At which biaxial strain in the (100) plane does the density of GaFe2N3 (Imm2) reach 5.866 g/cm³, within 0.007 g/cm³? We answer this with SevenNet-0 calculations in SevenNet. The calculations are limited to a fixed set of settings, namely -1.2, 0, +1.2 and +2.4 %.

The first run, at 0 %, gives 5.957 g/cm³. So far the value is too high. Since stretching a crystal usually lowers its density, the next run moves to the side that this points to, with +1.2 %, and gives 5.911 g/cm³. From a linear estimate based on the last two runs, the target lies at about +2.4 %. Running at +2.4 %, the nearest available setting, yields 5.862 g/cm³. This is close enough to the target of 5.866 g/cm³, within the tolerance, and the search ends after three runs.